### WS2 (P6_3/mmc): steering its density with the biaxial strain in the (0001) plane

We look for the biaxial strain in the (0001) plane that gives WS2 (P6_3/mmc) a density of 7.89 g/cm³, within 0.02 g/cm³, using GFN1-xTB calculations in tblite. The available runs cover -0.8, 0, +0.8 and +1.6 % and nothing in between.

At 0 %, the first calculation yields 8.04 g/cm³. It is known that stretching a crystal usually lowers its density. With the current value too high, the search moves to +1.6 % and obtains 7.83 g/cm³.

Treating the change between the last two runs as linear, we expect the target near +1.14 %. The run at +0.8 %, the nearest available, gives 7.93 g/cm³. Between +0.8 % and +1.6 %, neighbours among the available settings, the results bracket the target of 7.89 g/cm³ without either landing inside the tolerance. +0.8 % comes closest, at 7.93 g/cm³. Linear interpolation places the target at about +1.12 %.